The volume per atom of GaP (zinc blende) is to be brought to 20.091 Å³, within 0.070 Å³, by adjusting the biaxial strain in the (111) plane. Each run is a PBEsol calculation in Quantum ESPRESSO. The settings open to calculation are restricted to -1.5, 0, +1.5 and +3 %.

At +3 %, the starting point, the result is 21.033 Å³. It is known that stretching a crystal usually gives it more volume. With the current value too high, the appropriate next setting is therefore 0 %, giving 20.101 Å³. The result meets the target within the tolerance, and the search stops here, after two runs.